# Finding a crystal with a chosen band gap among crystals that contain caesium

Which of 8 crystals that contain caesium has a band gap of 3.359 eV, within 0.090 eV? To answer this, candidates are calculated one after another with PBE+D3(BJ) in CP2K. The calculations used crystal structures that had been relaxed beforehand with PBEsol.

The mean atomic mass is already known for each candidate and is listed in the table below.

```
candidate,mean atomic mass (u)
CsCSN (Pnma),47.7
CsLaS2 (R-3m),84.0
Cs2SiSe3 (C2/m),88.5
CsKH2F4 (I422),31.3
Cs4Au6S5 (P31m),124.9
Cs4MgAs2Cl12 (R-3m),59.5
Cs2CdS2O6 (R-3m),48.9
Cs2NaInI6 (P4/mmm),116.5
```

Earlier results for crystals that contain caesium show that those with a higher mean atomic mass mostly have a smaller band gap. This was used to guide the choice of the next candidate.

We start with Cs2SiSe3, which gives a band gap of 2.080 eV.

The value lies below the target. The next candidate, Cs4MgAs2Cl12, has a lower mean atomic mass of 59.5 u and gives 3.119 eV.

A straight line through the last two results puts the target at a mean atomic mass of about 52.8 u. Of the remaining candidates, Cs2CdS2O6 comes nearest (48.9 u), and it gives 3.339 eV.

This crystal is therefore the one the search was looking for.